**In search of the right biaxial strain in the (100) plane: the strain normal to the plane of Si3Ge2SnC2 (Pmm2)**

At which biaxial strain in the (100) plane does the strain normal to the plane of Si3Ge2SnC2 (Pmm2) reach −0.92 %, within 0.20 %? Calculations with PBEsol in GPAW are used to answer this question. Within this study, a crystal can be computed at -2.4, -1.2, +1.2 and +2.4 % only.

The search begins at −1.2 %, where the result is 0.89 %.

It is well established that a crystal that is stretched in a plane usually gets thinner across it. As the current result was too high, the setting +1.2 % was the sensible next choice, and it returned −0.81 %. This meets the target within the tolerance, and two runs were needed in all.